The question is which of 16 crystals of three elements has a transverse speed of sound of 3.16 km/s, within 0.20 km/s. The transverse speed of sound is calculated for one candidate at a time with LDA in CP2K.

The mean atomic mass is already known for every candidate, as listed below.

```
candidate  structure  mean atomic mass (u)
GeSn2C          P3m1                    81
ScAlN2          R-3m                    25
AlIn2P3         P3m1                    58
Al4SbAs3       Pm-3m                    57
GeSnTe2       P4/mmm                   112
GaIn3P4        P-43m                    67
AlGa4Sb5        Imm2                    91
Ga2SbP         P-4m2                    73
YInO3            R3c                    50
Cr3InN         Pm-3m                    57
AlGa2Sb3        P3m1                    89
Hg4TeSe3        P3m1                   146
MgTiO3           R-3                    24
GaInSe2       P4/mmm                    86
TlAgSe2        I-42d                   118
B2AsN          P-4m2                    28
```

Earlier results show that, for crystals of three elements, those with a higher mean atomic mass mostly have a lower transverse speed of sound. The choice of candidates follows this. For the first calculation I took MgTiO3. The result is 4.86 km/s. Too high, so the next choice is GaIn3P4, whose mean atomic mass is higher at 67 u. The result is 2.83 km/s. The linear estimate from the last two results is a mean atomic mass of roughly 60 u. AlIn2P3, with 58 u, is the closest of those left, and its result is 3.01 km/s. With 3.01 km/s, AlIn2P3 is within tolerance, and the search stops after three runs.